**Share of Se replaced by Te as a handle on the lattice parameter b of ZrTiSe4 (single layer)**

The task is to find the share of Se replaced by Te that brings the lattice parameter b of ZrTiSe4 (single layer) to 6.4108 Å, within 0.0200 Å, using PBE in the unnamed code. Our options for the calculation are 0, 25, 50, 75 and 100 %. Any answer has to be one of these.

Our first run is at 0 %, and it returns 6.3668 Å. Because the first run used an extreme setting and undershot, every remaining candidate lies on the same side. Next up is 50 %, and it comes out at 6.5473 Å. Since 0 % and 50 % fall on opposite sides of the target, 25 %, which sits between them, is next. It gives 6.4673 Å. Between 0 % and 25 % the result crosses 6.4108 Å, but those are neighbouring settings and neither lands within the tolerance. We stop here. The best we have is 0 %, giving 6.3668 Å, and a linear estimate puts the crossing at about 11 %.